At which pressure does the band gap of ZrGeO3 (I4/m) come to 1.802 eV, within 0.010 eV? Runs with rev-vdW-DF2 in VASP were made to find out. Only the settings 0, 0.5, 1 and 1.5 GPa were available for the runs.

The run at 1.5 GPa came first and gave 1.765 eV.

With the first run already at the end of the available settings and its result too low, only one side was left to search. The run at 0.5 GPa followed and gave 1.883 eV.

A straight line through the last two runs reached the target at about 1.19 GPa. The nearest setting available, 1 GPa, gave 1.822 eV.

No setting met the tolerance. The target of 1.802 eV lay between the results for the neighbouring settings 1 GPa and 1.5 GPa, but neither was close enough. The closer of the two was 1 GPa, with 1.822 eV. A straight line between the two results reached the target at about 1.18 GPa.